Screening titanium vacancies for a given defect formation energy

Calculations with PBE in GPAW search 16 titanium vacancies for a defect formation energy of 4.6 eV, within 0.4 eV. One candidate is calculated at a time.

The following table shows the outward shift of the neighbours for each candidate, taken from earlier calculations.

| candidate | crystal structure | defect | mean outward shift of neighbours (Å) |
|---|---|---|---|
| TiSiC2 | R3m | Ti vacancy, cell of 27 atoms | 0.07 |
| TiTaSi4 | P2_1/m | Ti vacancy, cell of 23 atoms | -0.10 |
| TiTaWC3 | Amm2 | Ti vacancy (site 1 of 2), cell of 23 atoms | 0.02 |
| Hf2TiC3 | P-3m1 | Ti vacancy, cell of 23 atoms | 0.09 |
| Ti2SiGe | Pmmm | Ti vacancy (site 1 of 2), cell of 31 atoms | -0.06 |
| Hf2Ti3NbC6 | C2/m | Ti vacancy (site 2 of 2), cell of 23 atoms | 0.05 |
| HfTiO4 | P2_1/m | Ti vacancy, cell of 23 atoms | -0.05 |
| Ti5Ge3 | P6_3/mcm | Ti vacancy (8-fold site), cell of 31 atoms | -0.07 |
| Ti7NiSi8 | Cm | Ti vacancy (site 4 of 5), cell of 31 atoms | -0.14 |
| ZrHfTi2O8 | I-4m2 | Ti vacancy (site 2 of 2), cell of 35 atoms | 0.22 |
| Ti2SnC | P6_3/mmc | Ti vacancy, cell of 31 atoms | 0.09 |
| HfTi2C3 | P-3m1 | Ti vacancy, cell of 23 atoms | 0.07 |
| TiAl | P4/mmm | Ti vacancy, cell of 31 atoms | -0.02 |
| TiNb3Al2C2 | P3m1 | Ti vacancy, cell of 31 atoms | 0.08 |
| ZrTiSi4 | Amm2 | Ti vacancy, cell of 29 atoms | -0.09 |
| Ti4Si3Ge | Fmmm | Ti vacancy (site 2 of 2), cell of 31 atoms | -0.03 |

Earlier results for titanium vacancies show that those with a larger outward shift of the neighbours mostly have a higher defect formation energy. This trend guided the choice of candidates. The search begins with the Ti vacancy in Ti4Si3Ge, which gives 1.5 eV. The value is too low. The search moves to a larger outward shift of the neighbours. The Ti vacancy in Hf2Ti3NbC6, with 0.05 Å, gives 8.5 eV. A linear estimate from the last two results gives an outward shift of the neighbours of about 0.01 Å. The closest remaining crystal is the Ti vacancy in TiTaWC3, at 0.02 Å. Its result is 4.7 eV. The crystal meets the condition. The search took three runs.